# The change in volume per atom of SrTi2SnSe6 (P4/mmm) as a function of the pressure

In this section I look for the pressure that brings the change in volume per atom of SrTi2SnSe6 (P4/mmm) to −3.46 %, within 0.40 %, with calculations done in GPAW 26.7.0 at the PBE level. Only the settings 1.5, 3, 4.5 and 6 GPa were available for the runs.

A first run was made at 6 GPa and gave −7.68 %. A value below the target was obtained in the first run, which used a setting at one end of the range. The search is therefore continued on the one remaining side, with 4.5 GPa. The result is −6.03 %.

A straight line through the last two runs reaches the target at about 2.2 GPa, so the next run was made at the nearest available setting, 1.5 GPa, which gives −2.23 %. The last two runs give a straight line that meets the target at roughly 2.5 GPa, and the run at the closest available setting, 3 GPa, gives −4.23 %. Neither 1.5 GPa nor 3 GPa meets the tolerance, although the target of −3.46 % lies between their results and the two settings are neighbours. The closest result is −4.23 %, from 3 GPa. Drawing a straight line between both results gives about 2.4 GPa for the target.